**Choosing the pressure for a set bulk modulus in NbAs (I4_1md)**

At which pressure does the bulk modulus of NbAs (I4_1md) reach 198.65 GPa, within 2.00 GPa? Calculations with PBEsol in VASP 6.6.1 answer this. Results can be obtained at 0, 2.5, 5 and 10 GPa only.

A first calculation at 0 GPa yields 177.85 GPa.

At the extreme setting of the first run, the value is too low. This leaves settings on one side only. The search moves to 5 GPa. It gives 199.27 GPa.

This matches the target of 198.65 GPa within the tolerance. The search stops here.

Interpolated between the runs, the setting for exactly 198.65 GPa is about 4.86 GPa.